Search for a target density among crystals of three elements

Which of 13 crystals of three elements has a density of 6.44 g/cm³, within 0.20 g/cm³? The density is calculated with PBE in the unnamed code, one candidate at a time.

Known values of the mean atomic mass for all candidates are given below.

| candidate | structure | mean atomic mass (u) |
|---|---|---|
| Ge2TeO3 | P6/mmm | 53.5 |
| GaB3As4 | P-43m | 50.2 |
| BeRhS3 | cubic perovskite | 41.6 |
| Si2SnB3 | P3m1 | 34.6 |
| TaBe2P3 | P-3m1 | 48.6 |
| HfSn3Se8 | C2/m | 97.2 |
| HfH3Cl | Cmcm | 43.4 |
| AgPdS3 | cubic perovskite | 62.1 |
| PtWS4 | P4/mmm | 84.5 |
| LiSiS3 | P6_3/mmc | 26.2 |
| La2SnO4 | R-3m | 65.8 |
| TiMoSi6 | Amm2 | 39.0 |
| AlBN | P4/mmm | 17.3 |

Earlier data on crystals of three elements show that the density is mostly higher where the mean atomic mass is higher. This holds for crystals of three elements and directs the search. For PtWS4, the first candidate, the density comes out as 8.24 g/cm³. This is too high, so a crystal with a lower mean atomic mass is next: Ge2TeO3, at 53.5 u. It gives 5.03 g/cm³. The last two results, joined by a straight line, point to a mean atomic mass of about 67.1 u. La2SnO4, at 65.8 u, is the closest left and gives 6.45 g/cm³. The crystal matches the target of 6.44 g/cm³. The search ends after three runs.